The question is which of 13 crystals that contain sodium has a shear modulus of 63.13 GPa, to within 3.00 GPa. The shear modulus is calculated for one candidate at a time with MACE at the MACE-MPA-0 level.

Earlier calculations give the volume per atom of each candidate, as listed in the table below.

| candidate | volume per atom (Å³) |
|---|---|
| NaPt2S3 (R-3m) | 20.951 |
| NaZrTiBiO6 (Cm) | 16.976 |
| NaTi2AsC (P4mm) | 19.899 |
| NaAgGeS3 (P2_1) | 24.622 |
| NaMn2InTe4 (I-42m) | 35.703 |
| Na5In3O4 (Cmmm) | 17.480 |
| NaGa2Cd (Heusler) | 21.657 |
| CsKNa2Au4 (Pmmm) | 29.145 |
| Na2CrInO4 (C2/m) | 11.926 |
| Na2TiMoO6 (P4/mmm) | 11.965 |
| NaLaTi2O6 (Pmm2) | 11.989 |
| Na2NbSbO6 (R3) | 13.547 |
| Na8TeSeO10 (P1) | 12.667 |

In earlier results for crystals that contain sodium, the volumes per atom and shear moduli have mostly moved in opposite directions, a larger volume per atom usually meaning a lower shear modulus. The selection follows this pattern.

Starting with NaGa2Cd, one obtains a shear modulus of 9.09 GPa.

To raise the result, a candidate with a smaller volume per atom is needed, and Na2CrInO4 (11.926 Å³) is calculated next, giving 62.51 GPa.

The target of 63.13 GPa is matched to within the tolerance, and the search among the crystals stops here.